We ask at which biaxial strain in the (0001) plane the density of C (P6_3/mmc) reaches 2.365 g/cm³, within 0.006 g/cm³. We answer this with rev-vdW-DF2 calculations in Quantum ESPRESSO. Calculations are available only at -2.4, -1.6, -0.8 and 0 %.

We begin with 0 %, which gives 2.283 g/cm³.

The result to date is too low. The next step follows from the fact that stretching a crystal usually lowers its density. Setting −1.6 % gives 2.365 g/cm³.

The target is met at −1.6 %, with 2.365 g/cm³. The search used two runs in total.